**Setting the mean nearest-neighbour distance of SiC (R3m) by strain along [0001] under uniaxial stress**

We need the strain along [0001] under uniaxial stress that brings the mean nearest-neighbour distance of SiC (R3m) to 1.889 Å, within 0.001 Å. Runs are made with r2SCAN in VASP 6.6.1. We can run at 0, +1.2, +2.4 and +3.6 % and at no other setting.

At 0 %, the first calculation gives 1.884 Å.
It is known that stretching a crystal usually moves its atoms apart. The value is too low, so +2.4 % is the next setting. It gives 1.890 Å.
That meets the target of 1.889 Å within the tolerance. No further runs are needed.
By interpolation, the setting for exactly 1.889 Å is about +2.00 %.